# Finding the pressure at which Ti2TaCu3 (P3m1) reaches a wanted density

We look for the pressure at which Ti2TaCu3 (P3m1) has a density of 9.18 g/cm³ (to within 0.05 g/cm³), using PET-MAD-S 1.6 in UPET 0.3.1. Runs can be performed at 0, 5, 10 and 15 GPa, but not at any intermediate setting.

At 15 GPa, the first result is 9.73 g/cm³.
The result so far is too high. Since pressure raises the density, we move to 5 GPa, which gives 9.15 g/cm³.
This is within the tolerance, so the search ends here after two runs.